The task: among 9 crystals that contain molybdenum, find one with a Drude plasma energy of 5.627 eV, within 0.100 eV. Each candidate is calculated in turn with LDA in VASP 6.6.1.

We start from earlier calculations. They give the following volume per atom for the candidates.

<table>
<tr><th>candidate</th><th>structure</th><th>volume per atom (Å³)</th></tr>
<tr><td>W3Mo</td><td>Fm-3m</td><td>15.41</td></tr>
<tr><td>MoP</td><td>WC type</td><td>14.00</td></tr>
<tr><td>TiMo</td><td>CsCl type</td><td>14.88</td></tr>
<tr><td>NbMo</td><td>CsCl type</td><td>16.04</td></tr>
<tr><td>MoSi2</td><td>I4/mmm</td><td>13.14</td></tr>
<tr><td>NbMo2</td><td>CdI2 type</td><td>15.79</td></tr>
<tr><td>WMo</td><td>CsCl type</td><td>15.31</td></tr>
<tr><td>NiMo</td><td>P4/mmm</td><td>12.49</td></tr>
<tr><td>NbMo</td><td>P4/mmm</td><td>16.39</td></tr>
</table>

The choice is guided by earlier results. In crystals that contain molybdenum, a larger volume per atom mostly comes with a higher Drude plasma energy. Candidate one is MoSi2. Its calculated Drude plasma energy is 2.425 eV. This falls short. A larger volume per atom should help, so WMo is tried. Its volume per atom is 15.31 Å³, its result 7.944 eV. Next comes a linear estimate: a volume per atom of about 14.40 Å³. That points to MoP, whose volume per atom is 14.00 Å³. It gives 5.606 eV. Close enough. This is the crystal with a result near 5.627 eV, and no more candidates are needed.